Using the unnamed code with PBE, we search for the uniaxial strain along x at which the volume per atom of HfB2 (P6/mmm) equals 10.20 Å³ within 0.02 Å³. Calculations are possible at -3, -2.5, -2, -1, 0, +0.5, +1, +1.5, +2 and +2.5 %, but not at any setting in between.

We start at 0 %, which gives 9.96 Å³. At this stage the value is too low. We know that stretching a crystal usually gives it more volume, so we move to +2 % and obtain 10.16 Å³. A straight line through the last two runs reaches the target at about +2.40 %. The nearest available setting is +2.5 %, which gives 10.21 Å³. As this falls within the tolerance, we stop the search, having made three runs in total.

For reference, all of the runs are collected in the following table in the order they were made.

| strain (%) | volume per atom (Å³) |
|---|---|
| 0 | 9.96 |
| 2 | 10.16 |
| 2.5 | 10.21 |